Using PBE in VASP, I searched for the biaxial strain in the (0001) plane that gives Y3Sc2InN6 (P3m1) a band gap of 0.534 eV, within 0.002 eV. I can give results for -1, -0.5, 0, +0.5 and +1 % only, since these are the settings at which runs are possible.

Starting at 0 %, I get 0.528 eV. As the value is too low and one run leaves the direction open, my second run is at +1 %, with 0.542 eV. From a straight line through the last two points, the target should lie at about +0.43 %. The closest setting I can use is +0.5 %, and it gives 0.538 eV. No setting meets the tolerance. The target of 0.534 eV lies between the results for 0 % and +0.5 %, which are neighbours, but neither is close enough. The closest is +0.5 % with 0.538 eV, and a straight line between the two results reaches the target at about +0.30 %.